This page tracks a search for the biaxial strain in the (001) plane that brings the density of MnAl2FeSn2 (P-4m2) to 6.821 g/cm³ within 0.020 g/cm³, with each run done in VASP 6.6.1 at the PBEsol level. Only the settings -3.6, -2.4, -1.2 and 0 % are available for runs, so the search is limited to these.

Starting from 0 %, the result is 6.716 g/cm³. Our current value is too low. Physics points the way here: stretching a crystal usually lowers its density. Following that, we moved to -1.2 % and obtained 6.832 g/cm³. That is close enough to the target of 6.821 g/cm³, and no further runs are needed.